This memo records a search for the pressure at which SiSn3O8 (P2/m) has a density of 6.46 g/cm³, within 0.03 g/cm³, using r2SCAN in VASP. The set of permitted settings is 0, 5, 10 and 20 GPa. Runs outside this set are not possible.

A first calculation at 10 GPa returns 6.70 g/cm³. The current value is too high. Since pressure raises the density, the next run uses 0 GPa. It gives 6.44 g/cm³. The result meets the target of 6.46 g/cm³ within tolerance. The search ends after two runs.